This section identifies a crystal among 14 crystals that contain oxygen whose elastic constant C11 equals 281.58 GPa within 8.00 GPa. Each candidate is calculated in turn with MACE-MPA-0 in MACE 0.3.16.

The table below gives the formation energy of every candidate from earlier calculations.

| candidate | structure | formation energy (eV/atom) |
|---|---|---|
| LaScIn2O6 | P-6m2 | -2.440 |
| LaYH2O2 | P4/nmm | -2.356 |
| GeO2 | P4_2/mnm | -1.784 |
| MgAg2C2O6 | R-3 | -1.463 |
| Li7AgO4 | R-3m | -1.445 |
| MgSc2HfO6 | R3 | -3.500 |
| BaNbAsO6 | P312 | -2.379 |
| Mg3CuO4 | Pm-3m | -2.287 |
| RbSn2As3O12 | R-3 | -1.607 |
| LuCuO2 | R-3m | -2.595 |
| MgTaO3 | cubic perovskite | -2.386 |
| Cd5Se4O | I4/mmm | -0.549 |
| ScIn3O6 | P-3m1 | -2.111 |
| Sc2InCuO4 | P-6m2 | -2.557 |

The choice of candidates follows a trend seen in earlier results for crystals that contain oxygen. In these, a higher formation energy usually comes with a lower elastic constant C11. Li7AgO4 comes first, with a calculated elastic constant C11 of 77.80 GPa. This is too low, so we turn to a crystal with a lower formation energy: LuCuO2, with a formation energy of -2.595 eV/atom, gives 197.98 GPa. A linear estimate from the last two results places the target near a formation energy of -3.395 eV/atom. The nearest remaining candidate, MgSc2HfO6 with -3.500 eV/atom, yields 280.47 GPa. The value matches the target of 281.58 GPa within the tolerance, so this crystal ends the search after three runs.